Adjusting pressure to reach a target lattice parameter c for MgGe2SnO4 (P4mm)

rVV10 calculations in the unnamed plane-wave code are used to find the pressure at which MgGe2SnO4 (P4mm) has a lattice parameter c of 7.923 Å, to within 0.050 Å. Calculations can be done at 0, 1.5, 3 and 6 GPa only.

Run 1 at 0 GPa yields 8.856 Å. Current value: too high. It is known that pressure usually shortens the lattice parameters. This points to 1.5 GPa as the next setting, and it gives 8.490 Å. Drawing a straight line through the last two results gives about 3.8 GPa. 3 GPa is the nearest setting and yields 8.233 Å. The last two points put the target near 4.8 GPa on a straight line. Run at 6 GPa, the nearest available, gives 7.891 Å. This meets the target within the tolerance, and no further runs are needed.